I looked for the strain along [1-100] under uniaxial stress at which Sc2O3 (R-3c) has a maximum zone-centre phonon frequency without LO shift of 757.8 cm⁻¹, allowing 1.0 cm⁻¹ either way, using rigid-ion Morse in LAMMPS 22 Jul 2025. As it stands, we can compute results at -3, -2, -1 and 0 % and at no other settings.

The starting point was 0 %, where the result was 755.0 cm⁻¹.

−1 % was tried next, because the first run, made at the end of the range of settings, gave a value that was too low and left candidates on one side only. It gave 760.3 cm⁻¹.

No setting meets the requirement. The target of 757.8 cm⁻¹ lies between the results for −1 % and 0 %, which are neighbouring settings, but neither result is within the tolerance. The closer of the two is −1 %, with 760.3 cm⁻¹. A straight line between the two results reaches 757.8 cm⁻¹ at about −0.5 %.